**Finding the pressure at which AgW (CsCl type) attains a chosen mean nearest-neighbour distance**

This section concerns the pressure needed for the mean nearest-neighbour distance of AgW (CsCl type) to reach 2.7686 Å, within a tolerance of 0.0020 Å. I ran PBE calculations in VASP at successive settings. Calculations can be carried out only at the following settings: 0, 2, 4 and 8 GPa.

The first run, at 0 GPa, gave 2.7858 Å.

The value obtained so far was too high. Since pressure usually brings the atoms closer together, I chose 4 GPa as the next setting, which gave 2.7681 Å.

The result agrees with the target within the tolerance, and the search was complete after two runs.